Task: find the pressure at which the mean nearest-neighbour distance of InAlSb2 (P-4m2) reaches 2.69 Å, within 0.01 Å. Calculations use r2SCAN in GPAW 26.7.0. The search is confined to 0, 2, 4 and 8 GPa, since runs are possible at these settings only.

The first run, at 0 GPa, gives 2.72 Å. Status: the value is too high. It is known that pressure usually brings the atoms closer together. Setting 4 GPa lies on the side this indicates, and its result is 2.66 Å.

Fitting a straight line to the last two results puts the target near 2.0 GPa. A run at 2 GPa, the nearest available setting, yields 2.69 Å. This is within tolerance of the target, and the search ends.